Calculations with PW91 in SIESTA 5.4.2 are carried out at several settings of share of Pd replaced by Ir in order to determine where the volume per atom of Pd3PtSi2Ge2 (Pm) reaches 15.949 Å³, within 0.020 Å³. Calculations are available only at the following settings: 0, 33.3, 66.7 and 100 %.

A first calculation is carried out at 66.7 %. It gives 15.743 Å³. Being below the target, this result calls for a second run to show the direction of change. At 100 %, the value is 15.641 Å³. The previous step increased the distance to the target, so the search continues on the other side at 0 %, with the result 16.130 Å³. A straight line through the last two runs reaches the target at about 37 %. The nearest available setting is 33.3 %, which gives 15.946 Å³. This value agrees with the target of 15.949 Å³ within the tolerance, so no further run is required.